**Finding a target substitution energy among titanium-doped crystals that contain nitrogen**

The target is a substitution energy of -0.557 eV, with a tolerance of 0.090 eV, among 10 titanium-doped crystals that contain nitrogen. Each candidate is calculated separately with PBEsol in VASP. Here is the change in volume per atom of each candidate, taken from earlier calculations:

| candidate | crystal structure | defect | change in volume (%) |
|---|---|---|---|
| ZrN | rock salt | Ti-doped, cell of 32 atoms | -1.2 |
| Nb4Al2CN | P-3m1 | Ti-doped, cell of 32 atoms | -0.5 |
| ZrNb2CN2 | Immm | Ti-doped, cell of 30 atoms | -1.4 |
| ZrWN2 | P-6m2 | Ti-doped, cell of 32 atoms | -1.4 |
| TaW2N3 | R32 | Ti-doped, +2% biaxial strain in the (0001) plane, cell of 24 atoms | -0.7 |
| YSc2N3 | Pmmm | Ti-doped, cell of 24 atoms | -4.1 |
| WMoN2 | P3m1 | Ti-doped, cell of 36 atoms | 0.3 |
| HfTa2NbN4 | P-6m2 | Ti-doped, cell of 32 atoms | -1.0 |
| Hf4CN3 | Pm-3m | Ti-doped, cell of 32 atoms | -0.8 |
| Sc2AlInN4 | P2/m | Ti-doped, cell of 32 atoms | 0.4 |

In earlier results for titanium-doped crystals that contain nitrogen, the change in volume per atom and the substitution energy mostly move in opposite directions. A larger change in volume per atom therefore points to a lower substitution energy, and that guides the choice. Starting with Ti-doped ZrNb2CN2, the calculated substitution energy is 0.015 eV. The last result lies above the target. Going to a larger change in volume per atom, the choice is Ti-doped Nb4Al2CN with -0.5 %, giving -0.519 eV. That matches the target within the tolerance, so the search stops with this crystal.